## Searching crystals that contain cadmium for a target volume per atom

The question is which of 10 crystals that contain cadmium has a volume per atom of 13.6 Å³. A tolerance of 0.6 Å³ is allowed. Each candidate is calculated one at a time with optB86b-vdW in VASP.

We already know the mean atomic mass of every candidate. The table lists these values.

```
candidate           mean atomic mass (u)
Zn2CdSe3 (Imm2)                       80
Na2CdSn (P6_3/mmc)                    69
Cd5Se3S2 (I-4m2)                      86
Cd2Bi2BrClO4 (Pm)                     82
CdSiN2 (P-6m2)                        42
TaCd2SbAs4 (Pmm2)                    103
CdO (rock salt)                       64
Y2MgCdNi (Cmmm)                       75
CdCuO2 (R3m)                          52
Cd4TeSeS2 (P4mm)                      90
```

Earlier results for crystals that contain cadmium show a pattern. Those with a higher mean atomic mass mostly have a larger volume per atom. This guides the choice.

1. The first calculation is for TaCd2SbAs4. It yields 28.5 Å³.
2. The result lies above the target. So we move to a lower mean atomic mass. CdCuO2, with 52 u, gives 13.8 Å³.

This crystal fits. The search is complete after two runs.